Identification of a crystal with a given maximum zone-centre phonon frequency without LO shift from among crystals that contain cobalt

Using PET-OMat-S in UPET, the maximum zone-centre phonon frequency without LO shift is calculated for one candidate after another, in order to find which of 13 crystals that contain cobalt reaches 311.3 cm⁻¹ within 10.0 cm⁻¹.

The table below lists the mean nearest-neighbour distance of each candidate, as obtained in earlier calculations.

\begin{tabular}{lrr}
\hline
candidate & structure & mean nearest-neighbour distance (Å) \\
\hline
Fe2CoPt5 & P4/mmm & 2.70 \\
CoRh & P-3m1 & 2.51 \\
CoNi2Sn & Heusler & 2.57 \\
CoNiIrSi6 & Imm2 & 2.34 \\
ZnCo6P4 & P-6m2 & 2.27 \\
Ti3CoSi3Ge & Pm & 2.46 \\
La2Ga5In5Co & I-4m2 & 2.78 \\
NbCoMo & Ima2 & 2.53 \\
TiTaNbCo9 & P4mm & 2.54 \\
AlCoNiCu & F-43m & 2.47 \\
CoPt2Si6 & Immm & 2.37 \\
MgCo2Sn2S2 & C2/m & 2.41 \\
Co3SiGe & Cmcm & 2.32 \\
\hline
\end{tabular}

Among crystals that contain cobalt, the maximum zone-centre phonon frequency without LO shift has in earlier results mostly fallen as the mean nearest-neighbour distance rises, and the search is guided accordingly.

For Ti3CoSi3Ge, the first candidate, the calculation gives 446.6 cm⁻¹. The value is too high. Taking CoNi2Sn next, whose mean nearest-neighbour distance is 2.57 Å and thus larger, gives 215.0 cm⁻¹. The last two results, joined by a straight line, point to a mean nearest-neighbour distance of about 2.52 Å. The nearest candidate left is NbCoMo (2.53 Å), which gives 315.9 cm⁻¹. This lies within the tolerance, and the crystal is accordingly the one sought.